For Se (Pmma), the question is which biaxial strain in the (001) plane yields a density of states near the Fermi level of 0.395 states/eV per atom, within 0.005 states/eV per atom. The answer is sought through r2SCAN+D3(BJ) calculations performed with GPAW. Only the settings -3, -1.5, 0, +1.5 and +3 % are accessible to the calculations.

At 0 %, the initial calculation yields 0.431 states/eV per atom.

A second run is needed to find the direction, the first value being too high. It is made at -1.5 % and gives 0.396 states/eV per atom.

The target is thereby reached within the tolerance, which ends the search after a total of two runs.